This workflow searches for the biaxial strain in the (0001) plane that brings the volume per atom of Ti5Al2C3 (R-3m) to 12.7 Å³ (tolerance 0.1 Å³). Each run is a PBE calculation in VASP. The workflow supports runs at the following settings only: -3, -2, -1 and 0 %.

Starting at 0 % gives a value of 13.3 Å³. Because stretching a crystal usually gives it more volume and the current value is too high, the workflow selects −2 % as the next setting. It returns 12.9 Å³. A linear estimate from the last two results puts the target at roughly −3.0 %, so the next run is at −3 %. It gives 12.7 Å³. This lies within the tolerance, so the search ends.